Suppose we need the electronic permittivity of AlBN2 (P3m1) to be 4.674, to within 0.005. At which strain along [0001] under uniaxial stress does that happen? Calculations with BLYP in VASP can tell us. Before these calculations, the crystal structures had been relaxed with PBEsol. Before you choose, check which settings are available. The calculations exist only for -1.2, 0, +1.2 and +2.4 %.

Our first try is at 0 %, and it gives 4.705. Since the result is too high and a single run cannot show the direction, we try -1.2 % next, which gives 4.674. Here the result matches the target of 4.674 within the tolerance, and the search ends.